The aim here is to find at which biaxial strain in the (001) plane the band gap of Si (diamond) comes to 1.69 eV, within 0.01 eV. I answer this with PBE0 calculations in VASP 6.6.1. The crystal structures were relaxed beforehand with r2SCAN. Calculations can be carried out only at the following settings: -2.4, -1.6, -0.8 and 0 %.

The initial calculation at −2.4 % resulted in 1.58 eV.

My first run, at an end of the range of settings, fell short of the target. With every remaining setting on one side of it, I continued with −0.8 % and obtained 1.78 eV.

A straight line through the last two runs reaches the target at about −1.52 %. The nearest available setting is −1.6 %, which gave 1.68 eV.

I consider the search complete at −1.6 %, where I obtain 1.68 eV. In all, it required three runs.